There are 8 crystals that contain nitrogen to choose from. The aim is a maximum zone-centre phonon frequency without LO shift of 327 cm⁻¹, within 9 cm⁻¹. Candidates are calculated one after the other with HSEsol in the unnamed plane-wave code.

The table below gives the mean nearest-neighbour distance of each candidate, taken from earlier calculations.

```json
[
  {"candidate": "Zr2N (CdI2 type)", "mean nearest-neighbour distance (Å)": 2.25},
  {"candidate": "Hf2N (CdI2 type)", "mean nearest-neighbour distance (Å)": 2.24},
  {"candidate": "Y3MgN (Pm-3m)", "mean nearest-neighbour distance (Å)": 2.62},
  {"candidate": "Y3CuN (Pm-3m)", "mean nearest-neighbour distance (Å)": 2.55},
  {"candidate": "Y3ZnN (Pm-3m)", "mean nearest-neighbour distance (Å)": 2.56},
  {"candidate": "CuBC4N4 (P-43m)", "mean nearest-neighbour distance (Å)": 1.27},
  {"candidate": "NbN (WC type)", "mean nearest-neighbour distance (Å)": 2.21},
  {"candidate": "Y3CdN (Pm-3m)", "mean nearest-neighbour distance (Å)": 2.59}
]
```

For crystals that contain nitrogen, earlier results indicate that the mean nearest-neighbour distance and the maximum zone-centre phonon frequency without LO shift tend to move in opposite directions. This informs which candidate to try. A first calculation, for Y3CuN, gives a maximum zone-centre phonon frequency without LO shift of 378 cm⁻¹. Too high. We move to a larger mean nearest-neighbour distance and select Y3CdN, with 2.59 Å. There the value is 357 cm⁻¹. The result lies above the target. We therefore turn to a crystal with a larger mean nearest-neighbour distance: Y3MgN, at 2.62 Å. Its value is 330 cm⁻¹. The result matches the target of 327 cm⁻¹. This crystal is the one sought.